I want to find the biaxial strain in the (001) plane at which TaNb2C3 (Immm) has a mean nearest-neighbour distance of 2.244 Å, within 0.002 Å. For this, I run r2SCAN calculations in the unnamed plane-wave code. I can run the calculations only at the following settings: -2, -1, 0, +1 and +2 %.

At 0 %, the first calculation yields 2.228 Å. The last run left the value too low. Given that stretching a crystal usually moves its atoms apart, the next setting should be +2 %. With it I get 2.244 Å. That meets the target of 2.244 Å within the tolerance, and the search ends after two runs.